The mean nearest-neighbour distance of Mg2TeS (P3m1) is to be brought to 2.539 Å, within 0.002 Å, by choosing the biaxial strain in the (11-20) plane. Each run is a PBEsol calculation in GPAW 26.7.0. Restrict the search to -2, -1, 0, +1 and +2 %, since these are the only settings at which runs can be carried out.

The first run, at 0 %, gives 2.532 Å.

The value so far is too low. Since stretching a crystal usually moves its atoms apart, the next setting to try is +1 %, which gives 2.540 Å.

That is close enough to the target, so we stop here.